**Locating the pressure at which Bi2AsSeCl (I-4m2) attains a target volume per atom**

The aim is to find the pressure at which the volume per atom of Bi2AsSeCl (I-4m2) reaches 26.161 Å³, within 0.040 Å³. This is determined by a series of LDA calculations in CP2K. Calculations are available only at the following settings: 0, 0.5, 1 and 2 GPa.

A first calculation is made at 0.5 GPa and returns 26.359 Å³. The result up to this point is too high. Given that pressure lowers the volume per atom, the setting 1 GPa is examined next. It gives 26.136 Å³. The result lies within the tolerance, so the search is concluded.